Searching among crystals of four elements for a given effective hole mass

This section searches 10 crystals of four elements for a crystal with an effective hole mass of 0.207 mₑ, to within 0.040 mₑ. Each candidate in turn is calculated in GPAW 26.7.0 with LDA. Geometries were taken from an earlier relaxation with rVV10. For every candidate the band gap is already known from earlier calculations. The table below collects these values.

```
candidate          band gap (eV)
Ge3SnSe2S2 (Pm)            0.901
ScGe2SbS5 (P3m1)           0.776
Ge4Te2SeS (Pm)             0.660
H4CN2O (P2_12_12)          4.979
Mo4Te3Se4S (Pm)            0.642
Pb4TeSeS2 (Pm)             0.324
TiSnPb2O6 (P4mm)           1.029
GeSnSeS (Pm)               0.582
Sn4TeSeS2 (Pm)             0.516
ScGe2SbTe5 (P3m1)          0.419
```

Earlier results for crystals of four elements show that those with a larger band gap mostly have a larger effective hole mass. This trend guides the choice of candidates. We begin with TiSnPb2O6, which gives 0.629 mₑ. Since the value exceeds the target, the search moves to Pb4TeSeS2, whose band gap of 0.324 eV is smaller. Its result is 0.214 mₑ. That matches the target of 0.207 mₑ within the tolerance, so this is the crystal that was looked for.